Which share of S replaced by As brings the film height of TiSeS (sheet) to 3.182 Å, within 0.002 Å? Calculations with PBE, done in the unnamed plane-wave code, settle this. The available settings are 0, 8.33, 14.29 and 25 %. No other setting can be run.

The first run, at 14.29 %, gives 3.187 Å. The value is too high. One run does not show the direction. A second run at 8.33 % gives 3.181 Å. The result is close enough to the target. No further run is needed.